Target mean nearest-neighbour distance of TaFePb2O6 (Pmm2): search over biaxial strain in the (010) plane

At which biaxial strain in the (010) plane does the mean nearest-neighbour distance of TaFePb2O6 (Pmm2) reach 2.058 Å, within 0.001 Å? This is determined by calculations with PET-OMat-S in UPET 0.3.1. No settings other than -2, -1, 0, +1 and +2 % were considered in the calculations.

First, a run at 0 % is performed, giving 2.061 Å. The result lies above the target. To find the direction, a second run is performed at -1 %, which yields 2.064 Å. A straight line through the last two runs reaches the target at about +1.0 %. The nearest available setting is +1 %, which gives 2.057 Å. This value lies within the tolerance, so the search was concluded after three runs.